# Crystals with the rock-salt structure: locating a crystal by its longitudinal speed of sound

Question: which of 15 crystals with the rock-salt structure has a longitudinal speed of sound of 5.06 km/s, within 0.30 km/s? Longitudinal speed of sound was calculated one candidate at a time with optB86b-vdW in VASP.

Earlier calculations give the following volumes per atom for the candidates:

```
candidate,volume per atom (Å³)
HfGe,19.87
YSb,29.23
YP,22.43
SnBi,31.50
PbS,26.37
AlN,8.34
HfN,11.51
YN,14.52
VC,8.88
NbGe,18.15
YAs,24.27
ScN,11.33
TaGe,18.06
ZrGe,20.37
YBi,30.96
```

For crystals with the rock-salt structure, previous results show a trend: larger volume per atom, mostly lower longitudinal speed of sound. The choice of candidates follows it.

Starting with PbS, the longitudinal speed of sound comes out as 3.69 km/s. Too low, so next a crystal with a smaller volume per atom: YP (22.43 Å³), which gives 6.24 km/s. Linear estimate from the last two points: volume per atom about 24.25 Å³. Nearest candidate left: YAs at 24.27 Å³. Result: 5.22 km/s. That is close enough to 5.06 km/s to be within the tolerance, so this crystal is the one sought.